### Which of the crystals that contain silver has the c-axis Drude plasma energy I was after

To find which of 12 crystals that contain silver reaches a c-axis Drude plasma energy of 4.86 eV (within 0.10 eV), I ran r2SCAN in VASP 6.6.1 on one candidate after another. For each candidate, the Fermi velocity is known from earlier calculations and is shown below.

```
candidate  structure  mean Fermi velocity (×10⁵ m/s)
InAg2Au       P4/mmm                            12.4
TiAg3         P4/mmm                             4.1
Zn2CuAg       P4/mmm                            12.6
Cu2AgPt       I4/mmm                             9.3
TiIn2Ag         P3m1                             2.9
AgAu2Sn       P4/mmm                            10.4
Cu2AgSn        P-6m2                             9.9
InAg2Sn       P4/mmm                            11.9
AgPd2Sn        P-6m2                             7.1
InCuAg2        P-6m2                            11.1
Ag2AuSn        P-6m2                            12.1
Al2CuAg         P3m1                             8.7
```

Among crystals that contain silver, a higher Fermi velocity has mostly gone with a higher c-axis Drude plasma energy in earlier results. I relied on that when picking candidates.

The first candidate is InAg2Sn, and its c-axis Drude plasma energy comes out as 8.00 eV.

This is too high, so a crystal with a lower Fermi velocity is next: AgPd2Sn, with 7.1 ×10⁵ m/s. It gives 4.89 eV.

That matches 4.86 eV, so this is the crystal I was after, found in two runs.